Which of 9 crystals that contain iodine has an effective electron mass of 0.239 mₑ, within 0.010 mₑ? To answer this, we calculate the effective electron mass of one candidate after another with LDA in GPAW 26.7.0. It should be mentioned that the crystal structures had been relaxed with rev-vdW-DF2 before these values were calculated. Earlier calculations provide the band gap for every candidate. These values are collected below.

```
candidate  structure  band gap (eV)
GeSnPI        Pmn2_1          0.819
CdSnI3Br          Cm          1.543
BiIO          P4/nmm          1.408
Tl2ICl          Amm2          1.466
SnPbI4          P2/m          1.772
Ge2IN         Pmn2_1          0.656
Sn2SbS2I3     Cmc2_1          0.512
PbI2            Cmce          2.084
CdSnIBr3          Cm          1.874
```

The choice is guided by a tendency seen in earlier results for crystals that contain iodine: a larger band gap mostly goes with a larger effective electron mass. For GeSnPI, the first candidate, the effective electron mass is found to be 0.257 mₑ. The value lies above the target, which points to a crystal with a smaller band gap. For Ge2IN, with 0.656 eV, the result is 0.325 mₑ. The result for Ge2IN does not follow the expected tendency, moving away from the target. We conclude that the band gap is not all that counts and carry on. Since the value is too high, the next candidate should have a smaller band gap. We choose Sn2SbS2I3 (0.512 eV), which gives 0.240 mₑ. The value is within the tolerance of the target, and this crystal is the one sought.